## Which pressure brings Sr2TiSnO6 (Fm-3m) to the wanted band gap?

The task is to find the pressure that brings the band gap of Sr2TiSnO6 (Fm-3m) to 3.409 eV, within 0.030 eV. Calculations with PBE in SIESTA answer it. We restrict the search to 0, 5, 10 and 15 GPa, since the setup allows runs at these settings only.

At 0 GPa, the first calculation yields 2.897 eV. Because the first run starts at the end of the available range and falls short of the target, the search continues only on the remaining side. Setting 10 GPa follows and yields 3.317 eV. The change goes the right way but does not reach the target yet. A run further on, at 15 GPa, gives 3.412 eV. This is within the tolerance, so the search ends.